A target volume per atom for BaSrRu2O6 (Amm2): search over the strain along [001] under uniaxial stress

The strain along [001] under uniaxial stress is sought at which the volume per atom of BaSrRu2O6 (Amm2) reaches 13.220 Å³, within 0.004 Å³. This is answered by calculations with MACE-MPA-0 in MACE. The runs are limited to -0.5, 0, +0.5 and +1 %.

The starting point is 0 %. There, 13.192 Å³ is found. +1 % is chosen next. The reason is that the current value is too low and stretching a crystal usually gives it more volume. The run at +1 % gives 13.249 Å³. By a linear estimate, about +0.49 % is needed. This is rounded to +0.5 %. There, 13.220 Å³ is obtained. The result is close enough to 13.220 Å³, and the search is complete.